**Strain along a shortest lattice vector under uniaxial stress as a handle on the minimum direct gap of ScTeCl (single layer)**

The goal is to find the strain along a shortest lattice vector under uniaxial stress at which the minimum direct gap for ScTeCl (single layer) comes to 3.00 eV, within 0.01 eV. I ran HSEsol calculations in VASP 6.6.1 at several settings. The structures themselves come from an earlier relaxation with r2SCAN, not with the method used here. For reference, the setup only allows runs at -2, -1, 0, +1 and +2 %.

The first setting tried is -2 %, which gives 3.07 eV.
Since the first run used an extreme setting and its value was too high, the search can only move one way from there. The next run, with -1 %, gave 3.04 eV.
Going by a straight line through the previous two points, the target should be near +0.3 %. At 0 %, the nearest setting on offer, the result is 3.02 eV.
Drawing a straight line through the last two results puts the target at roughly +1.0 %. The closest available setting, +1 %, gives 3.00 eV.
Good enough, as it's inside the tolerance, and the search ends there.